**Worked example: which biaxial strain in the (001) plane yields the wanted strain normal to the plane for Zr3HfO8 (Pm)**

Problem: at which biaxial strain in the (001) plane does the strain normal to the plane of Zr3HfO8 (Pm) reach 1.1 %, within 0.2 %? We answer this with calculations using PBEsol in GPAW 26.7.0. Runs are possible only at the settings -2.4, -1.2, +1.2 and +2.4 %.

A first calculation at +1.2 % yields -1.1 %.

Physics helps here: a crystal that is stretched in a plane usually gets thinner across it. The current value is too low. So we move to -2.4 %. Its result is 2.2 %.

A linear estimate from the last two runs gives about -1.2 %. The nearest setting we can use is -1.2 %. There the value is 1.1 %.

The result agrees with the target 1.1 % within the tolerance. We stop after three runs.